The strain along [0001] under uniaxial stress is varied until the mean nearest-neighbour distance of Hf2CN (R-3m) comes to 2.2695 Å, within 0.0005 Å. The runs use LDA in VASP 6.6.1. A run can be set up at 0, +1, +2 and +3 %, but not at any other setting.

Starting at 0 %, the calculation gives 2.2588 Å.

So far the result is too low. It is known that stretching a crystal usually moves its atoms apart. This points to +1 % as the next setting, which gives 2.2621 Å.

By a linear estimate from the last two runs, the target lies at about +3.2 %. The next run uses the nearest setting, +3 %, and gives 2.2694 Å.

That meets the target within the tolerance, so the search finishes with three runs.